Screening crystals that contain titanium for a target density

Which of 13 crystals that contain titanium has a density of 5.2 g/cm³ within 0.2 g/cm³? Candidates calculated in turn with PBEsol using Quantum ESPRESSO. Known mean atomic mass for all candidates:

| candidate | structure | mean atomic mass (u) |
|---|---|---|
| Ti2VC3 | I4/mmm | 30.5 |
| Ti2MoN3 | P-3m1 | 39.0 |
| TiSnO4 | P6_3mc | 38.4 |
| Ti2NiMo | P4/mmm | 62.6 |
| Mg2ZrTiO6 | Fm-3m | 28.4 |
| BaSrZrTiO6 | Pmmm | 46.0 |
| HfTi2VS8 | P2/m | 48.5 |
| ZrTiTa2Si4 | Pmm2 | 76.7 |
| Zr2TiVSi4 | Pmm2 | 49.2 |
| TiInAu | half-Heusler | 119.9 |
| HfTiC2 | P6_3mc | 62.6 |
| ZrTi3O8 | P2/m | 30.2 |
| TiTa2WSi4Ge4 | C222 | 83.0 |

The choice of candidates relies on earlier results for crystals that contain titanium, in which a higher mean atomic mass has mostly come with a higher density.

Ti2MoN3 first. Result 6.8 g/cm³. Too high, so the search moves to a lower mean atomic mass. ZrTi3O8, with 30.2 u, gives 4.6 g/cm³. A line through the last two points gives mean atomic mass near 32.6 u. Ti2VC3, at 30.5 u, is nearest. Result 5.3 g/cm³. That meets the target of 5.2 g/cm³, so this crystal is the one looked for. Stopped after three runs.